The task is to find the share of Sn replaced by Ge at which the lattice parameter b of Sn4Se3S5 (single layer) reaches 12.8252 Å, within 0.0400 Å. PBEsol calculations in VASP 6.6.1 provide the answer. The setup permits calculations at 0, 25, 50, 75 and 100 % and at no other settings.

We start at 25 % and obtain 12.5970 Å.
Too low. Since one point does not fix the direction, a second run at 0 % follows and yields 12.8069 Å.
That result meets the tolerance, and the search ends after two runs.